For Al2SiO5 (Pnma), which strain along [001] under uniaxial stress gives a band gap of 5.048 eV, within 0.004 eV? We answer this with calculations in GPAW 26.7.0, using PBEsol. Calculations can be run only at the following settings: -1, 0, +1 and +2 %.

At 0 %, the starting point, the result is 5.029 eV. Too low, then. Since one run alone does not indicate the direction, we make a second at +2 % and obtain 4.957 eV. The last step led away from the target, so we change direction and run at -1 %. The result is 5.047 eV. The value lies inside the tolerance, so the search finishes with three runs.